The goal is to find which of 13 crystals of three elements has an elastic constant C11 of 297.6 GPa, within 8.0 GPa. The elastic constant C11 is calculated with SevenNet-0 in SevenNet 0.13.0, one candidate at a time.

For each candidate, the mean nearest-neighbour distance is already known from earlier work. The table shows these values.

<table>
<tr><th>candidate</th><th>structure</th><th>mean nearest-neighbour distance (Å)</th></tr>
<tr><td>VFeC</td><td>P3m1</td><td>1.9534</td></tr>
<tr><td>Na3BrCl2</td><td>P-6m2</td><td>2.8881</td></tr>
<tr><td>AlInO3</td><td>R3c</td><td>1.9478</td></tr>
<tr><td>TiCrN2</td><td>P4/mmm</td><td>2.1018</td></tr>
<tr><td>CoWGe</td><td>P-62m</td><td>2.4068</td></tr>
<tr><td>AlFeCo2</td><td>Heusler</td><td>2.4701</td></tr>
<tr><td>VRuSi4</td><td>P4/mmm</td><td>2.4917</td></tr>
<tr><td>AlGa2P3</td><td>P3m1</td><td>2.3827</td></tr>
<tr><td>InNiPd</td><td>P4/nmm</td><td>2.6251</td></tr>
<tr><td>La5YO9</td><td>P3m1</td><td>2.4046</td></tr>
<tr><td>Mg2Cu3O5</td><td>I-4m2</td><td>1.9716</td></tr>
<tr><td>Nb2Cu3Ag</td><td>P3m1</td><td>2.6992</td></tr>
<tr><td>Al3P2N</td><td>P3m1</td><td>2.1282</td></tr>
</table>

Among crystals of three elements, a larger mean nearest-neighbour distance mostly goes with a lower elastic constant C11. This is known from earlier results. It helps us choose the next candidate. For the first run, I chose AlFeCo2. Its calculated elastic constant C11 is 228.8 GPa. The value lies below the target. A crystal with a smaller mean nearest-neighbour distance is therefore next. This is AlGa2P3, at 2.3827 Å. The result is 117.1 GPa. The result for AlGa2P3 is further from the target than before. The rule of thumb predicted the opposite. So the mean nearest-neighbour distance does not explain everything. The search continues from here. Since the value is too low, the search moves to a smaller mean nearest-neighbour distance. The next candidate is AlInO3, with 1.9478 Å. It gives 325.5 GPa. A linear estimate from the last two results gives a mean nearest-neighbour distance of about 2.0060 Å. The closest remaining candidate is Mg2Cu3O5, at 1.9716 Å. Its result is 171.0 GPa. The last result is below the target. So I looked for a smaller mean nearest-neighbour distance. VFeC has a mean nearest-neighbour distance of 1.9534 Å and gives 293.2 GPa. The result lies within the tolerance. This crystal is the answer, found after five runs.